A search over biaxial strain in the (010) plane for a chosen in-plane stress of CaMgMo2N6 (Cm)

The aim was to find the biaxial strain in the (010) plane at which the in-plane stress of CaMgMo2N6 (Cm) reached 1.790 GPa, within 0.300 GPa. This was done with r2SCAN calculations in VASP 6.6.1. The calculations were restricted to the settings -2, -1, +1 and +2 %, and no other values were accessible.

The first value obtained, at -2 %, was -3.227 GPa. The result up to this point had been too low. As more stretching needs more tensile stress, -1 % lay on the side that should correct this, and it gave -1.639 GPa.

A linear estimate from the last two runs put the target at about +1.2 %, so the next run was made at the nearest available setting, +1 %. It gave 1.686 GPa. This met the target within the tolerance, which concluded the search.